## Search over biaxial strain in the (0001) plane for a target band gap of PbSb2O6 (P-31m)

The aim is to find the biaxial strain in the (0001) plane at which PbSb2O6 (P-31m) has a band gap of 1.706 eV, within 0.020 eV. Each run is a PBEsol calculation in GPAW 26.7.0. The available settings are -1, 0, +1 and +2 %, and runs at any other setting are not possible.

Starting at 0 % gives 1.980 eV. The value is too high, and a single point gives no direction. A second run at +2 % gives 1.697 eV. This matches the target within tolerance. Two runs in total. By interpolation, the setting for exactly 1.706 eV is about +1.94 %.